Among 9 single layers, I looked for one with an effective hole mass of 3.80 mₑ within 0.10 mₑ, calculating the effective hole mass with rVV10 in VASP for one candidate at a time. From earlier calculations, I compiled the band gap of all candidates, as listed below.

<table>
<tr><th>candidate</th><th>band gap (eV)</th></tr>
<tr><td>SnBiSbTe4</td><td>0.688</td></tr>
<tr><td>Th2SeS5</td><td>1.533</td></tr>
<tr><td>InS</td><td>1.496</td></tr>
<tr><td>V2MoO8</td><td>1.228</td></tr>
<tr><td>Hf4SeS7</td><td>1.141</td></tr>
<tr><td>AsSe2</td><td>1.433</td></tr>
<tr><td>Al2Se5</td><td>1.424</td></tr>
<tr><td>Bi2Te3</td><td>0.801</td></tr>
<tr><td>HfS2</td><td>1.338</td></tr>
</table>

I chose candidates using a trend seen in earlier results for single layers: those with a larger band gap mostly also have a larger effective hole mass.

My first calculation was for SnBiSbTe4, giving 0.19 mₑ.

Since the result is below the target, the next candidate was Hf4SeS7, with a larger band gap of 1.141 eV. This gave 0.25 mₑ.

This is too low, so I turned to a crystal with a larger band gap: InS, whose band gap is 1.496 eV. It gave 3.86 mₑ.

This matches the target of 3.80 mₑ within the tolerance, so the search ended here after three runs.